The goal is a transverse speed of sound of 4.653 km/s, with a tolerance of 0.090 km/s, among 9 crystals of space group C222_1. We work through them one by one with PET-OMAD-S calculations in UPET.

The table gives the mean atomic mass for each candidate, which we have already.

```
candidate    mean atomic mass (u)
AlGa2In2N5                     47
Si4GeC                         33
TiTaSiC3                       49
AlGa2AsPN                      48
Ga2CuPSeS                      57
AlGa2In2Sb5                   100
Si4GeSn                        51
MgZnCdS3                       50
Si3GeC2                        30
```

The choice is guided by earlier results for crystals of space group C222_1, in which a higher mean atomic mass mostly came with a lower transverse speed of sound. Let's begin with AlGa2In2N5. Its transverse speed of sound is 3.500 km/s. The value is below the target, so we move to Si3GeC2, with its lower mean atomic mass of 30 u. It gives 5.455 km/s. A straight line through the last two results puts the target at a mean atomic mass of about 37 u. Of the crystals left, Si4GeC comes nearest with 33 u, and it gives 4.636 km/s. This is close enough to the target of 4.653 km/s, so the search can stop with this crystal.